Among 15 crystals of three elements, the aim is to find one whose volume per atom is 24.44 Å³, within 0.70 Å³. Each candidate is calculated in turn with HSE06 using VASP 6.6.1.

The mean atomic mass of each candidate is already known and is listed below:

| candidate | structure | mean atomic mass (u) |
|---|---|---|
| NaAsSe2 | R3m | 64.0 |
| NbGaO4 | P2/c | 37.8 |
| AlBN2 | R3m | 16.5 |
| Ca2AuAs | Heusler | 88.0 |
| Zn3CdSe4 | P-4m2 | 78.1 |
| Al2TeSe2 | P1 | 67.9 |
| ScInS2 | R-3m | 56.0 |
| Mg3ZnS4 | P-43m | 33.3 |
| TiSnO4 | I4_1md | 38.4 |
| MgWN2 | P6_3/mmc | 59.0 |
| SnSiO4 | F-43m | 35.1 |
| Ga3InSb4 | P-43m | 101.4 |
| Ga4SbP3 | P6_3mc | 61.7 |
| TlSbF8 | Amm2 | 47.8 |
| Zn6TeS5 | P31m | 56.7 |

Among crystals of three elements, a higher mean atomic mass has mostly gone with a larger volume per atom in earlier results, and the search uses this as a guide. The search starts with Mg3ZnS4, whose volume per atom comes out as 21.95 Å³. Since the value is too low, the search turns to a higher mean atomic mass, choosing NbGaO4 (37.8 u). It gives 10.57 Å³. With NbGaO4, the value moved the wrong way despite the rule of thumb, showing that the mean atomic mass alone does not decide the outcome. The search continues from here. Since the value is too low, the search turns to a higher mean atomic mass, choosing Zn3CdSe4 (78.1 u). It gives 24.52 Å³. This crystal is the one that was looked for, so the search ends after three runs.